Among 12 crystals of three elements, one with an electronic permittivity of 3.93, within 0.05, was sought. Candidates were calculated one after another with r2SCAN in the unnamed plane-wave code. The band gap of each candidate was known from earlier calculations and is listed below.

<table>
<tr><th>candidate</th><th>structure</th><th>band gap (eV)</th></tr>
<tr><td>AlCuO2</td><td>R-3m</td><td>2.245</td></tr>
<tr><td>KNbO3</td><td>P4mm</td><td>1.996</td></tr>
<tr><td>YNbO4</td><td>C2/m</td><td>3.837</td></tr>
<tr><td>ThSn2O6</td><td>P-31m</td><td>3.994</td></tr>
<tr><td>HfPbO3</td><td>R3m</td><td>3.536</td></tr>
<tr><td>ScInO3</td><td>Cm</td><td>3.066</td></tr>
<tr><td>Lu2SO2</td><td>Ima2</td><td>2.720</td></tr>
<tr><td>NaLiTe</td><td>P4/nmm</td><td>2.938</td></tr>
<tr><td>LiBS2</td><td>I-42d</td><td>2.822</td></tr>
<tr><td>BaTe2O6</td><td>Cmcm</td><td>2.516</td></tr>
<tr><td>Si2GeN4</td><td>I-42d</td><td>3.909</td></tr>
<tr><td>ZnCd2Te3</td><td>Cmc2_1</td><td>1.370</td></tr>
</table>

Earlier results for crystals of three elements showed that those with a larger band gap mostly had a lower electronic permittivity. This trend guided the choice of candidates.

The first candidate was Lu2SO2, with a calculated electronic permittivity of 4.87. The result lay above the target. The next candidate, YNbO4, had a larger band gap (3.837 eV) and gave 3.98. This crystal met the target, so the search stopped here.